We look for a crystal with an ionisation energy of 6.02 eV, within 0.10 eV, among 12 films with (11-20) faces, calculating one candidate after another with LDA in VASP. The structures used here come from an earlier relaxation with PBEsol, a different method from the one used for the values. The table that follows sets out the band gap for each candidate, taken from earlier calculations.

| candidate | crystal structure | film | band gap (eV) |
|---|---|---|---|
| SrCdSnH2(11-20) | P3m1 | 14.2 Å | 0.2 |
| AlCuO2(11-20) | P6_3/mmc | 7.1 Å | 1.6 |
| BaTlSiH(11-20) | P3m1 | 11.3 Å | 0.3 |
| NaScO2(11-20) | R-3m | 9.4 Å | 3.1 |
| AlGaO3(11-20) | R-3 | 7.3 Å | 2.3 |
| SrCdF4(11-20) | R-3m | 7.9 Å | 3.9 |
| K3Ag2Bi5S10(11-20) | – | 10 Å, Ag at the surface | 0.7 |
| Pb2SeS(11-20) | P3m1 | 8.4 Å | 0.7 |
| AlP(11-20) | wurtzite | 7.7 Å | 1.8 |
| GeSn(11-20) | P3m1 | 8.6 Å, H-capped | 0.5 |
| CuH(11-20) | wurtzite | 7.1 Å | 0.7 |
| AlIn2AsP2(11-20) | P3m1 | 6.1 Å | 0.5 |

The choice is guided by what earlier results show for films with (11-20) faces: those with a larger band gap mostly also have a higher ionisation energy. Beginning with Pb2SeS(11-20), we obtain an ionisation energy of 4.68 eV. Too low, so we turn to a larger band gap, choosing AlGaO3(11-20) (2.3 eV), which gives 7.38 eV. A straight line through the last two results puts the target at a band gap of about 1.5 eV. The nearest of the remaining candidates is AlCuO2(11-20), at 1.6 eV, and it gives 5.06 eV. A linear estimate from the two latest results places the target at about 1.9 eV in band gap. AlP(11-20), at 1.8 eV, is the closest remaining candidate, giving 6.03 eV. This crystal is the one the search set out to find.